We want the share of Sb replaced by As at which AlGa2Sb3 (Cm) has a volume per atom of 29.0 Å³, to within 0.3 Å³. To find it we run PBEsol in VASP 6.6.1 at several settings. Runs are possible only at 0, 33.3, 66.7, 83.3 and 100 %.

Starting point: 83.3 %, which gives 23.7 Å³. Too low, but one point says nothing about the direction. A second run at 33.3 % gives 26.7 Å³. Going further in the same direction, we run at 0 % and obtain 28.8 Å³. That is within the tolerance, so the search ends here.